Among 14 crystals of three elements I want to find one with an effective electron mass of 0.576 mₑ, within 0.100 mₑ. The effective electron mass is computed with PBE in GPAW 26.7.0 for one candidate after another. For each candidate the minimum direct gap is already available from earlier calculations. I list them here.

```json
[
  {"candidate": "YAgS2 (R-3m)", "minimum direct gap (eV)": 2.241},
  {"candidate": "ZnGa2Te4 (I-4)", "minimum direct gap (eV)": 1.042},
  {"candidate": "NbAlO4 (I4_1/a)", "minimum direct gap (eV)": 3.043},
  {"candidate": "Si9SnC2 (P3)", "minimum direct gap (eV)": 1.175},
  {"candidate": "Na4AgCl5 (Immm)", "minimum direct gap (eV)": 3.034},
  {"candidate": "HfSi2O6 (C2)", "minimum direct gap (eV)": 5.308},
  {"candidate": "Sc3InO6 (Pm)", "minimum direct gap (eV)": 2.721},
  {"candidate": "MgZn2Se3 (P3m1)", "minimum direct gap (eV)": 1.431},
  {"candidate": "Zn3Te2Se (P6_3mc)", "minimum direct gap (eV)": 0.564},
  {"candidate": "TiSiO4 (P6_3mc)", "minimum direct gap (eV)": 4.021},
  {"candidate": "Zn3CdTe4 (P3m1)", "minimum direct gap (eV)": 0.801},
  {"candidate": "ZrTiO4 (P4/nbm)", "minimum direct gap (eV)": 2.953},
  {"candidate": "LiGaS2 (I-42d)", "minimum direct gap (eV)": 2.844},
  {"candidate": "InAlSb2 (P-4m2)", "minimum direct gap (eV)": 0.332}
]
```

Earlier results for crystals of three elements show that those with a larger minimum direct gap mostly have a larger effective electron mass. I use this to guide my choice. To begin, I calculate InAlSb2 and obtain an effective electron mass of 0.027 mₑ. That is too low, so I turn to a crystal with a larger minimum direct gap: ZnGa2Te4, at 1.042 eV. It gives 0.111 mₑ. From a linear estimate based on the last two results, the target should lie near a minimum direct gap of 4.972 eV. The closest remaining candidate is HfSi2O6 (5.308 eV). It gives 0.557 mₑ. That meets the target 0.576 mₑ within the tolerance, so the search ends with this crystal.